**Crystals that contain molybdenum: selection by mean nearest-neighbour distance**

Candidates are drawn from 16 crystals that contain molybdenum, and for each in turn the mean nearest-neighbour distance is calculated with r2SCAN in the unnamed code. The aim is a value of 2.0906 Å, within 0.0300 Å. The candidates and their known mean atomic masses are listed here.

```
candidate          mean atomic mass (u)
W3MoO12 (P4mm)                    52.47
CsCuMoS4 (F-43m)                  60.09
W2MoSi6 (Fmmm)                    70.24
Ti3Al2MoN2 (P3m1)                 40.19
MoB (I4_1/amd)                    53.38
TaWMo2N4 (Pmm2)                   76.59
TaNbMo2 (Heusler)                116.44
W3Mo (P4/mmm)                    161.87
TaMoC2 (P-6)                      75.23
Cr2MoGe6 (C222)                   70.64
WMo3N4 (Cm)                       65.96
MoP2 (Cmc2_1)                     52.63
TaCo2Mo (Cmmm)                    98.69
TaW2Mo (Heusler)                 161.15
TiAlWMo (F-43m)                   88.66
NiMoO3 (R-3)                      40.53
```

Earlier results for crystals that contain molybdenum show that those with a higher mean atomic mass mostly have a larger mean nearest-neighbour distance. This guides the choice of candidate. WMo3N4 is taken first. Its mean nearest-neighbour distance is 2.1515 Å. With the result above the target, CsCuMoS4 follows, having a mean atomic mass of 60.09 u, which is lower. Its result is 2.4789 Å. The value for CsCuMoS4 departs from the target rather than approaching it, so the mean atomic mass is only a partial guide. With the result above the target, NiMoO3 follows, having a mean atomic mass of 40.53 u, which is lower. Its result is 1.9624 Å. With the result below the target, MoB follows, having a mean atomic mass of 53.38 u, which is higher. Its result is 2.0892 Å. As the value meets the target of 2.0906 Å within the tolerance, the search ends with this crystal.